The question for Al2GaInN4 (P-42m) is at which biaxial strain in the (100) plane its band gap reaches 1.924 eV, within 0.020 eV. I am answering it with PBE+D3(BJ) calculations in CP2K 2026.2. I did not relax the structures in this step. They come from an earlier relaxation with LDA. I have set up calculations at 0, +1.5, +3 and +4.5 % only. Settings between these values are not possible.

I started at 0 %, which gives 2.072 eV. Since the first value, taken at one end of the available settings, was too high, the remaining candidates all lie on a single side. Next comes +3 %, and it gives 1.780 eV. Drawing a straight line through the last two results, I estimate the target at roughly +1.5 %. I ran the closest available setting, +1.5 %, and got 1.919 eV. This meets the target within the tolerance, so I concluded the search after three runs.